Among 8 crystals that contain vanadium, we looked for one with a density of 7.3 g/cm³, within 0.1 g/cm³. The density was calculated with WC in GPAW, candidate by candidate.

The mean atomic mass did not need calculating. It was known for all candidates, as follows.

```
candidate   structure  mean atomic mass (u)
VN          rock salt                  32.5
Zr2VC3          P-3m1                  44.9
VH          rock salt                  26.0
VZn3       Cu3Au type                  61.8
V3Al            Pm-3n                  45.0
Ta2VC3          P-3m1                  74.8
Ti2VC3          P-3m1                  30.5
V2RuMo        Heusler                  74.7
```

Among crystals that contain vanadium, a higher mean atomic mass had mostly gone with a higher density in earlier results. We used this to choose.

First came V3Al. Its density was 5.5 g/cm³. That was too low. So a crystal with a higher mean atomic mass came next: V2RuMo, with 74.7 u. It gave 9.1 g/cm³. A straight line through the last two results put the target at a mean atomic mass of about 59.9 u. Of the crystals left, VZn3 came nearest, with 61.8 u. It gave 7.7 g/cm³. The search ended without a match. The results so far and the search rule put the wanted mean atomic mass between 45.0 u and 61.8 u. No untried candidate lay in that range. The closest result was that of VZn3, at 7.7 g/cm³.